The share of Ga replaced by Al that gives Ga4SbAs2P (P-42m) a chosen longitudinal speed of sound

The task is to find a share of Ga replaced by Al for Ga4SbAs2P (P-42m). At that share of Ga replaced by Al, the longitudinal speed of sound should be 5.75 km/s, within 0.05 km/s. Calculations with PBE in VASP 6.6.1 answer this. The settings at which a calculation may be performed are restricted to 0, 25, 50, 75 and 100 %.

The first result is 4.70 km/s. It comes from the run at 0 %. The first run used a setting at one end of the range. Its result was too low. Only settings on one side remain. The next run uses 50 %. It gives 5.17 km/s. The value moved toward the target. It did not reach it. A run at 75 %, further in the same direction, gives 5.44 km/s. The last change helped but fell short. Continue in the same direction to 100 %. There the value is 5.74 km/s. The target is met within the tolerance. That ends the search after four runs.

The table below lists every run. The runs appear in the order in which they were made.

| share replaced (%) | longitudinal speed of sound (km/s) |
|---|---|
| 0 | 4.70 |
| 50 | 5.17 |
| 75 | 5.44 |
| 100 | 5.74 |